**Finding the right strain along [001] under uniaxial stress for the uniaxial stress of SrCu2O3 (Cmmm)**

Our aim was to tune the strain along [001] under uniaxial stress until the uniaxial stress of SrCu2O3 (Cmmm) came within 0.30 GPa of -1.51 GPa. All runs were done in MACE with MACE-MPA-0. Only the settings -3, -1.5, +1.5 and +3 % were possible for the runs.

The run at +3 % comes out at 2.49 GPa. So far the value is too high. We know that more stretching needs more tensile stress, so the next step was +1.5 %, which gave 1.35 GPa. Since the last step helped but did not reach the target, we continued to -1.5 %, which gives -1.43 GPa. That is within the tolerance, so the search stops here.